In-plane stress of Ba2TaBiO6 (C2/m) as a function of biaxial strain in the (010) plane

The task is to find the biaxial strain in the (010) plane at which Ba2TaBiO6 (C2/m) has an in-plane stress of -5.8 GPa, within 0.9 GPa. The runs use r2SCAN in VASP. The set of possible settings is fixed. It consists of -3, -1.5, +1.5 and +3 %.

First run: +3 %, giving 6.4 GPa. Because more stretching needs more tensile stress and the current value is too high, the next setting to try is -1.5 %. This yields -4.0 GPa. The step was in the right direction. It was too small. At -3 % the value is -8.5 GPa. Neighbouring settings -3 % and -1.5 % bracket the target -5.8 GPa. Both results miss the tolerance. So no available setting works. The nearest result belongs to -1.5 %: -4.0 GPa. Interpolating linearly gives about -2.1 %.